**Finding the biaxial strain in the (001) plane that gives BaPd2AsP (P4/mmm) a chosen density**

At which biaxial strain in the (001) plane does the density of BaPd2AsP (P4/mmm) reach 7.144 g/cm³, within 0.010 g/cm³? Calculations with PBEsol in VASP 6.6.1 answer this. Calculations are available only at the following settings: 0, +1, +2 and +3 %.

The first run, at 0 %, gives 7.285 g/cm³.

The value so far is too high. Since stretching a crystal usually lowers its density, the next setting should lie on the side this indicates, so we try +2 %. It gives 7.151 g/cm³. That is close enough to 7.144 g/cm³, and the search stops after two runs.